# Adjusting pressure to reach a set mean nearest-neighbour distance for NbMoN2 (P-3m1)

Calculations with SCAN in VASP 6.6.1 are used to find the pressure at which the mean nearest-neighbour distance of NbMoN2 (P-3m1) equals 2.1742 Å to within 0.0020 Å. The available settings are limited to 0, 5, 10 and 15 GPa, and no runs are possible in between.

Starting at 0 GPa, the result is 2.1900 Å.
The result so far is too high, and pressure usually brings the atoms closer together. On that basis the search continues with 5 GPa, which returns 2.1800 Å.
A straight line through the last two runs reaches the target at about 7.9 GPa. The nearest available setting, 10 GPa, gives 2.1707 Å.
The search stops here without a result inside the tolerance. The target, 2.1742 Å, falls between the values from the neighbouring settings 5 GPa and 10 GPa. Setting 10 GPa gives the closest value, 2.1707 Å. By linear interpolation, the target would be reached at about 8.1 GPa.